**How to find the strain along [1-100] under uniaxial stress that gives HfVCN (R3m) a wanted Fermi velocity**

At which strain along [1-100] under uniaxial stress does the Fermi velocity of HfVCN (R3m) reach 4.128 ×10⁵ m/s, within 0.007 ×10⁵ m/s? We answer this with calculations using r2SCAN in VASP. Runs are available at -1.5, -0.75, 0, +0.75 and +1.5 % and at no other settings.

To begin, we try 0 %. The result is 4.076 ×10⁵ m/s. The value is below the target, but a single run does not show the direction. A second run at +0.75 % gives 4.031 ×10⁵ m/s.

The straight line through our last two points crosses the target near -0.87 %. Running at -0.75 %, the closest setting, gives 4.106 ×10⁵ m/s. A straight line through the last two runs reaches the target at about -1.19 %. The nearest available setting is -1.5 %, which gives 4.128 ×10⁵ m/s. This result is close enough to the target, so the search stops after four runs.